The aim is to find the pressure that brings the minimum direct gap of SiS2 (Ibam) to 2.67 eV with a tolerance of 0.03 eV. Calculations are carried out at the PBEsol level in the unnamed code. The settings considered here are limited to 0, 0.9, 2.1, 4.5 and 9 GPa.

The first calculation, at 0 GPa, gives 2.94 eV.
With the extreme setting yielding an excessive value in the first run, the remaining candidates all lie on a single side. The subsequent calculation at 0.9 GPa returns 2.78 eV.
The direction of the last step was correct but its size too small. Continuing to 4.5 GPa gives 2.60 eV.
From a linear estimate through the last two points, the target should lie at roughly 3.10 GPa. At 2.1 GPa, the closest available setting, we obtain 2.68 eV.
Agreement with 2.67 eV is thus achieved within the tolerance, concluding the search after four runs.